Selection among crystals of four elements by formation energy

The question is which of 10 crystals of four elements has a formation energy of −0.3920 eV/atom, within 0.0600 eV/atom. The formation energy is calculated for one candidate at a time with r2SCAN in GPAW 26.7.0. The candidates are listed below with their mean atomic mass, which is known beforehand.

```
candidate,structure,mean atomic mass (u)
Sc2SiGeO7,Cm,27.5
HfMoCN,I-4m2,75.1
MnZnC2O6,R-3,24.0
Ga5InSbAs5,P3m1,80.0
ZnCdTeSe,R3m,96.1
HgPbTeS,Pmm2,141.9
Ge2BiSb3Te8,Pm,124.3
ZnAg2SnS4,Ama2,66.0
VMn3Al2B4,Cm,31.3
Ga5InSb5As,Cm,95.6
```

Within crystals of four elements, those with a higher mean atomic mass have in earlier results mostly shown a higher formation energy. The next candidate is chosen with this in mind. For HfMoCN, the first candidate, the calculation gives −0.8154 eV/atom. The value lies below the target. Choosing a higher mean atomic mass, the next candidate is Ga5InSb5As at 95.6 u, giving −0.2548 eV/atom. The result exceeds the target. The next candidate is therefore Ga5InSbAs5, whose mean atomic mass is lower at 80.0 u. Its result is −0.3676 eV/atom. The search ends with Ga5InSbAs5, which gives −0.3676 eV/atom and thus meets the target of −0.3920 eV/atom.